Search among crystals of space group P3m1 for a given bulk modulus

Which of the 8 crystals of space group P3m1 has a bulk modulus of 297 GPa, within 10 GPa, is found by calculating candidates in turn with PET-OMat-S in UPET.

Previous calculations provide the mean nearest-neighbour distance of all candidates. They are collected in the following table.

| candidate | mean nearest-neighbour distance (Å) |
|---|---|
| Mg3Cu3SeS5 | 2.3431 |
| ZnCd5Se4S2 | 2.5865 |
| MgHgS2 | 2.5051 |
| Al2InSbAs2 | 2.5364 |
| Al2BAs2P | 2.2529 |
| ZrNb5CN5 | 2.2227 |
| CuAuSnBi | 2.7306 |
| TaW2MoCN3 | 2.1816 |

The choice is guided by earlier results for crystals of space group P3m1: in these, a larger mean nearest-neighbour distance mostly comes with a lower bulk modulus. For ZnCd5Se4S2, the first candidate, the calculated bulk modulus is 49 GPa. Too low, so a smaller mean nearest-neighbour distance is chosen: TaW2MoCN3, at 2.1816 Å. Result: 347 GPa. The linear estimate from the last two results is a mean nearest-neighbour distance of about 2.2495 Å. The closest remaining candidate is Al2BAs2P, at 2.2529 Å, which gives 84 GPa. From the last two results, a straight line places the target near a mean nearest-neighbour distance of 2.1952 Å. Nearest among those left: ZrNb5CN5 (2.2227 Å). Result: 297 GPa. The result is within the tolerance, so this is the crystal that was looked for.